The aim was to find the pressure at which the band gap of GeSe2 (I-42d) reached 2.430 eV, within 0.060 eV. This was determined by calculations with mBJ in VASP. Before these calculations, all structures had been relaxed using HSE06. The runs were restricted to the following settings: 0, 2, 4, 6 and 8 GPa.

The search began at 4 GPa, where the calculation gave 1.752 eV.
The result fell short of the target, but one run alone did not indicate the direction. A second run at 8 GPa gave 1.291 eV.
The straight line through the two most recent results crossed the target near -1.9 GPa. At 0 GPa, the nearest available setting, the result was 2.455 eV.
This met the tolerance, and the search stopped after three runs.